Matching a wanted band gap among crystals that contain antimony

Among 9 crystals that contain antimony, one is sought whose band gap is 0.477 eV, within 0.020 eV. Each candidate is calculated in turn, using PBE+D3 in CP2K 2026.2. The structures used here come from an earlier relaxation with r2SCAN. The table lists each candidate with its mean atomic mass, which is already known.

| candidate | structure | mean atomic mass (u) |
|---|---|---|
| K3Sb | P6_3/mmc | 59.76 |
| Ga5Sb4As | P4/mmm | 91.06 |
| InAu2Sb3 | Imm2 | 145.67 |
| AlSb | wurtzite | 74.37 |
| AlGa2InSb4 | Cm | 96.04 |
| Ga5Sb4N | P4/mmm | 84.97 |
| Li3Sb | P6_3/mmc | 35.65 |
| Ga5Sb4P | P4/mmm | 86.66 |
| Na3Sb | P6_3/mmc | 47.68 |

Earlier work on crystals that contain antimony gives a rule. A higher mean atomic mass mostly means a smaller band gap. The search follows this rule. The search begins with Ga5Sb4N, which gives 0.000 eV. Since this is too low, Li3Sb is chosen next. Its mean atomic mass, 35.65 u, is lower. It gives 0.482 eV. So this crystal meets the target of 0.477 eV. The search stops.